We screen 8 films with (100) faces for an electron affinity of 4.03 eV, allowing 0.08 eV, with sequential PBEsol calculations in Quantum ESPRESSO 7.5.

The following table collects the band gap of each candidate as obtained in earlier calculations.

```
candidate,crystal structure,film,band gap (eV)
ZnGeN2(100),Pna2_1,5.5 Å,1.613
Ga2AsP(100),P-4m2,13.7 Å,0.696
HfTiO4(100),Pmn2_1,7.8 Å,3.971
CuAgS(100),Cmcm,3.9 Å,2.346
La4H3N3(100),P2/m,6.0 Å,1.562
Ga5As3P2(100),Imm2,5.9 Å,0.202
GaAlN2(100),Pca2_1,13.6 Å,2.240
K5Br2Cl3(100),Immm,6.7 Å,3.985
```

The choice of candidates follows a trend seen in earlier results for films with (100) faces. In these, a larger band gap usually comes with a smaller electron affinity.

The search begins with Ga5As3P2(100), which yields 4.95 eV. To bring the value down, we move to ZnGeN2(100), which has a larger band gap (1.613 eV). Its result is 4.13 eV. This is too high, so we turn to a crystal with a larger band gap: CuAgS(100), with a band gap of 2.346 eV, gives 3.04 eV. The result lies below the target, which points to GaAlN2(100) with its smaller band gap of 2.240 eV. It yields 3.50 eV. The search does not yield a crystal. By the guiding rule and the computed results, a suitable crystal has a band gap above 1.613 eV and below 2.240 eV. None of the candidates left untried meets this condition. The nearest value among the results belongs to ZnGeN2(100) and amounts to 4.13 eV.